### Setting the minimum direct gap of SrClF (P4/nmm) through the biaxial strain in the (001) plane

For SrClF (P4/nmm), the aim is to find the biaxial strain in the (001) plane at which the minimum direct gap becomes 6.648 eV, within 0.008 eV. This was done with r2SCAN, using Quantum ESPRESSO 7.5. These values were computed on structures that had already been relaxed with PBEsol. Keep in mind that we can run it at -2.4, -1.2, 0, +1.2 and +2.4 %, and at no other setting.

At 0 %, the first calculation gave 6.558 eV. This is below the target, but a single run doesn't show which way to move. A second run at −1.2 % gave 6.516 eV. A linear estimate from the last two runs gives about +2.6 %. The next run was therefore at +2.4 %, the nearest available setting, with a result of 6.645 eV. This result is close enough to 6.648 eV, so no further runs are needed. The search took three runs in total.